Among 12 crystals of space group P-6m2, one with a transverse speed of sound of 1.634 km/s is wanted, to within 0.090 km/s. The transverse speed of sound is obtained for each candidate in turn with r2SCAN, using the unnamed plane-wave code. Earlier calculations provide the volume per atom of every candidate, as listed in the following table.

| candidate | volume per atom (Å³) |
|---|---|
| TaMo3N4 | 10.192 |
| CuIr3 | 13.731 |
| NbMo3N4 | 10.200 |
| TiNb2CN2 | 10.718 |
| WMo2C3 | 10.365 |
| Ta4NbC5 | 11.518 |
| VMo3N4 | 9.686 |
| CuRu3 | 13.218 |
| Hf3MoN4 | 11.194 |
| TaCo6W | 11.417 |
| TaNbP2 | 15.902 |
| YMg | 28.691 |

For crystals of space group P-6m2, previous results indicate that the volume per atom and the transverse speed of sound tend to move in opposite directions, a larger volume per atom mostly accompanying a lower transverse speed of sound. The next candidate is chosen with this in mind.

The first candidate is Ta4NbC5, with a transverse speed of sound of 3.243 km/s. The result is above the target, which points to a crystal with a larger volume per atom. TaNbP2, whose volume per atom is 15.902 Å³, gives 3.791 km/s. The value for TaNbP2 departs from the target, contrary to expectation from its volume per atom. Other factors play a part, and the search proceeds. Since the result exceeds the target, YMg is chosen next for its larger volume per atom of 28.691 Å³. Its value is 1.696 km/s. The crystal sought has therefore been found, after three runs.